Which of 15 crystals of space group P4mm that contain palladium has a density of states near the Fermi level of 0.86 states/eV per atom, within 0.03 states/eV per atom? The density of states near the Fermi level is calculated with PBE in VASP, one candidate at a time.

Values of volume per atom from prior calculations are available for all candidates:

| candidate | volume per atom (Å³) |
|---|---|
| MnFeNi3Pd3 | 13.1 |
| SrZrGa4Pd4 | 18.9 |
| CaPd2AsP | 18.4 |
| Fe2PdPt | 13.9 |
| SrPd2AsP | 19.6 |
| FeCo2Pd | 12.4 |
| TiCoCuPd | 13.4 |
| CoNiPdPt | 13.4 |
| La2Ga4Pd3Ir | 19.9 |
| La2Pd3IrSn4 | 23.0 |
| MnFeCoPd | 13.1 |
| MnFe3Ni2Pd2 | 12.9 |
| PdRuSiGe | 14.4 |
| BaPd2AsP | 21.9 |
| FePdRh2 | 13.9 |

Previous calculations on crystals of space group P4mm that contain palladium show a tendency for the density of states near the Fermi level to be lower when the volume per atom is larger, and this informs the selection. The search begins with SrPd2AsP. Its density of states near the Fermi level is calculated as 0.35 states/eV per atom. The value lies below the target. The next candidate has a smaller volume per atom: Fe2PdPt, at 13.9 Å³, which gives 0.76 states/eV per atom. By a linear estimate from the last two results, the target corresponds to a volume per atom of about 12.5 Å³. The nearest remaining candidate is FeCo2Pd, at 12.4 Å³. It gives 0.86 states/eV per atom. This crystal is the one sought, and the search ends here.